**Searching among crystals that contain silicon for a given effective hole mass**

Among 16 crystals that contain silicon, we look for one whose effective hole mass is 1.26 mₑ, allowing 0.06 mₑ. Each candidate's effective hole mass is calculated in turn using rSCAN in VASP 6.6.1.

Earlier calculations provide the band gap for each of the candidates, which we collect in the table below.

| candidate | band gap (eV) |
|---|---|
| SiSn (zinc blende) | 0.75 |
| Ti4PdPt3SiSn3 (R3m) | 0.85 |
| MgSiO3 (R3c) | 6.44 |
| Ti4PdPt3Si4 (P-43m) | 1.02 |
| Ti4PdPt3Si2Sn2 (Cmm2) | 0.90 |
| Zr3Si5C8 (P-4) | 0.67 |
| TiSiC2 (P-4m2) | 0.79 |
| Si3Ge3N8 (R-3m) | 3.15 |
| Hf3Si5C8 (P-4) | 0.80 |
| Al2Si2O7 (Fd-3m) | 4.56 |
| HgSiPN (P3m1) | 0.34 |
| Sc2Si2O7 (Fd-3m) | 4.31 |
| Si3GeO8 (C2/m) | 4.85 |
| Si2GeSnO8 (Pmmm) | 3.21 |
| Si4GeSn (I-4m2) | 0.43 |
| SnSiO4 (C2) | 3.21 |

Among crystals that contain silicon, a larger band gap has mostly gone together with a larger effective hole mass in earlier results. This trend, which we apply only within crystals that contain silicon, guides our choice.

We start with Hf3Si5C8 and obtain an effective hole mass of 0.89 mₑ. As this falls short, the next choice is Si3Ge3N8, whose band gap of 3.15 eV is larger, and its result is 0.81 mₑ. Contrary to the rule of thumb, Si3Ge3N8 takes us further from the target. The band gap evidently does not decide everything, and we go on from here. Since the result is below the target, we turn to a crystal with a larger band gap, namely Si3GeO8 (4.85 eV). It gives 1.25 mₑ. This is the crystal we were looking for, so the search ends here after three runs.